Using VASP 6.6.1 with B3LYP, I determine which of 12 crystals of three elements has a band gap of 3.77 eV, to within 0.20 eV, by calculating one candidate after another. All structures used here had first been relaxed with PBEsol.

The mean atomic mass is already known for each candidate:

| candidate | mean atomic mass (u) |
|---|---|
| ScH3O3 (P6_3/m) | 13.71 |
| AlIn2Sb3 (P3m1) | 103.65 |
| SiSnC2 (P6_3mc) | 42.70 |
| PbTiO3 (cubic perovskite) | 60.61 |
| SrMg2N2 (P-3m1) | 32.85 |
| SrTiO3 (R3m) | 36.70 |
| LuH3O3 (P6_3) | 32.28 |
| TiCoAs (half-Heusler) | 60.57 |
| HfTi3O8 (C2/m) | 37.51 |
| GeSiC2 (P-4m2) | 31.18 |
| LaH3O3 (P6_3) | 27.13 |
| GaAl3N4 (Cm) | 25.84 |

Among crystals of three elements, a higher mean atomic mass has mostly gone with a smaller band gap in earlier results. I let this guide my choice.

My first calculation is for GaAl3N4. It gives 5.38 eV. With the result above the target, I go to a higher mean atomic mass and calculate SiSnC2 (42.70 u). It gives 3.06 eV. The linear estimate points to a mean atomic mass of about 37.54 u. I take HfTi3O8, whose mean atomic mass of 37.51 u is nearest among the remaining ones, and get 3.70 eV. That matches the target of 3.77 eV within the tolerance, and I stop after three runs.